Using PET-OMat-S in UPET, I went through 12 crystals of space group P1 one at a time to find one with a transverse speed of sound of 4.1 km/s, allowing 0.1 km/s. The table below lists the mean nearest-neighbour distance of each candidate, taken from earlier calculations.

```
candidate	mean nearest-neighbour distance (Å)
MgZn3Si4N8	1.8307
Y2Al3GaN6	1.9662
YZn2InSi2N6	1.8692
CdAg2HgAs2S6	2.3744
Al8AgAu4Pt3	2.5548
Ni2PtRuSi2Ge2	2.3753
NaAgBi2P4Se12	2.3382
Mg4SiGe3N8	1.8906
AlGa3Sb2As2	2.5421
AlGa5Sb2As4	2.5196
Mg4HfSi2SnN8	1.8789
Si8Ge3Sn	2.3950
```

In earlier results for crystals of space group P1, the transverse speed of sound was mostly lower when the mean nearest-neighbour distance was larger, which I used to pick the next candidate.

I started with CdAg2HgAs2S6, which gave 1.6 km/s. Since the value was too low, I went for MgZn3Si4N8, with a smaller mean nearest-neighbour distance of 1.8307 Å. It came out at 5.1 km/s. The last two points, on a straight line, pointed to a mean nearest-neighbour distance of about 1.9860 Å. Among the remaining crystals, Y2Al3GaN6 with 1.9662 Å was closest. It gave 4.1 km/s. That matched the target of 4.1 km/s within the tolerance, which made this crystal the answer.